To establish the biaxial strain in the (001) plane that gives ZrTaC2 (P4/mmm) an in-plane stress of 9.14 GPa (tolerance 1.00 GPa), a series of PBE calculations was performed with Quantum ESPRESSO. Runs are available at -1.6, -0.8, +0.8 and +1.6 % and at no other settings.

An initial calculation at -0.8 % returned -5.47 GPa. The value obtained so far was too low. Since more stretching needs more tensile stress, the next run used +0.8 %, which gave 4.96 GPa. From a linear estimate through the last two runs, the target should be reached at roughly +1.44 %. At +1.6 %, the closest accessible setting, the value was 9.41 GPa. The result is within the tolerance, and no further runs were needed. In total the search took three runs.

The following table gathers every run mentioned in this section, arranged in the order in which each was made.

```json
[
  {"strain (%)": -0.8, "in-plane stress (GPa)": -5.47},
  {"strain (%)": 0.8, "in-plane stress (GPa)": 4.96},
  {"strain (%)": 1.6, "in-plane stress (GPa)": 9.41}
]
```